Target for ZnO (zinc blende): a density of 4.95 g/cm³, within 0.10 g/cm³. I change the share of Zn replaced by Mg and calculate each setting with PBEsol in VASP. Runs are possible at 0, 25, 50, 75 and 100 % and at no other setting.

Starting at 0 %, I get 5.70 g/cm³. My starting point was already at the end of the range, and the result there was too high. That leaves only one direction to go, so the next run was 50 %, which gave 4.26 g/cm³. The last two runs, joined by a straight line, point to about 26 %. The closest I can take is 25 %, which gives 4.99 g/cm³. Good enough: the result is within tolerance, and I made three runs in total.